# Search over strain along [111] under uniaxial stress for a set transverse strain of NaCl (rock salt)

The question is which strain along [111] under uniaxial stress brings the transverse strain of NaCl (rock salt) to -0.55 %, within 0.07 %. Calculations with PET-OMat-S in UPET answer it. The set of possible settings is limited to -3, -1.5, +1.5 and +3 %.

Run one is at -1.5 %. It gives 0.42 %.

So far the result is too high. Since a crystal that is stretched in one direction usually shrinks across it, the next setting is +3 %. It gave -0.72 %.

Results at -1.5 % and +3 % enclose the target. The search moves to +1.5 %, which gives -0.37 %.

The search ends without a match. The target of -0.55 % lies between the results for +1.5 % and +3 %. Both results fall outside the tolerance. +3 % comes closest, with -0.72 %. Linear interpolation puts the target at about +2.3 %.

The table lists every run described above, in the order made.

\begin{tabular}{lr}
\hline
strain (\%) & transverse strain (\%) \\
\hline
-1.5 & 0.42 \\
3 & -0.72 \\
1.5 & -0.37 \\
\hline
\end{tabular}